On the biaxial strain in the (0001) plane required for a given volume per atom of Hf2Ti2CN3 (R3m)

At what biaxial strain in the (0001) plane does the volume per atom of Hf2Ti2CN3 (R3m) reach 10.97 Å³, to within 0.03 Å³? This question is addressed here by calculations with PBE in VASP 6.6.1. The set of settings at which calculations were possible is limited to -1, 0, +1 and +2 %.

The first calculation, at +2 %, gives 11.19 Å³. Given that the present result is too high, and given that stretching a crystal usually gives it more volume, the appropriate next setting is +1 %. It gives 11.03 Å³. Although the previous step brought the value closer to the target, it did not go far enough. The next run is made further on, at 0 %, and yields 10.88 Å³. No available setting meets the target. The target of 10.97 Å³ lies between the results for the neighbouring settings 0 % and +1 %, yet neither result falls within the tolerance. The closer of the two is +1 %, with 11.03 Å³. Linear interpolation between them reaches the target at approximately +0.6 %.

The following table gathers the runs described in this section, listed in the order in which they were performed.

| strain (%) | volume per atom (Å³) |
|---|---|
| 2 | 11.19 |
| 1 | 11.03 |
| 0 | 10.88 |